At which biaxial strain in the (0001) plane does the minimum direct gap of Al2AsP (P3m1) reach 2.157 eV, within 0.030 eV? Calculations with G0W0@LDA in ABINIT answer this. Each crystal structure had been relaxed with PBE beforehand. Calculations are available only at the following settings: 0, +1.2, +2.4 and +3.6 %.

A first calculation at 0 % yields 2.324 eV.

Starting at an extreme setting gave a value above the target. The remaining candidates therefore all lie on one side, and +1.2 % is tried next. The result is 2.140 eV.

Here the result meets the tolerance, and the search ends.